For ZnGa4CdO8 (F-43m), the goal is a mean nearest-neighbour distance of 1.993 Å, with a tolerance of 0.003 Å. The setting to vary is the share of Ga replaced by Al, and each run is a PBEsol+U calculation in VASP. The available runs cover 0, 25, 50, 75 and 100 % and nothing in between.

The search opens at 25 %, where the result is 1.962 Å.

That is too low, and a single run does not show which way to go, so a second run follows at 50 %. It gives 1.948 Å.

Since the result moved away from the target, the next run is at 0 %, on the opposite side. It returns 1.994 Å.

This lies close enough to the target to end the search.

Between the runs, interpolation puts the exact value of 1.993 Å at about 0.8 %.